### Matching a required maximum zone-centre phonon frequency without LO shift within crystals of space group Imm2

We search 14 crystals of space group Imm2 for a maximum zone-centre phonon frequency without LO shift of 568 cm⁻¹ within 20 cm⁻¹, running PET-OMat-S in UPET on one candidate after another.

We have the mean atomic mass for all candidates in advance, as listed here.

```
candidate   mean atomic mass (u)
TaSi2Ge2C                  65.73
TiNbVN3                    38.96
NaLiAu2Ge2                 94.86
HfTi4C2N3                  43.60
AlGaInSb3                  96.13
CoRhRu                     87.64
MgHg2Te2Se                126.61
Eu2MnCrBi4                155.85
Si2Ge3SnN8                 36.06
Ga2SbAsP2                  66.35
Al2CuAg                    56.34
Al2InAsN2                  45.29
AlGaInAs3                  72.72
AlGaInP3                   50.74
```

Within crystals of space group Imm2, a higher mean atomic mass mostly means a lower maximum zone-centre phonon frequency without LO shift, as earlier results show. This trend steers the selection.

The first calculation, for MgHg2Te2Se, returns a maximum zone-centre phonon frequency without LO shift of 250 cm⁻¹. That is too low, so the next candidate has a lower mean atomic mass: AlGaInAs3, at 72.72 u. It gives 348 cm⁻¹. The result falls short of the target. We move to a lower mean atomic mass and take TiNbVN3 (38.96 u), which yields 579 cm⁻¹. The result lies within the tolerance, so this is the crystal we look for, found after three runs.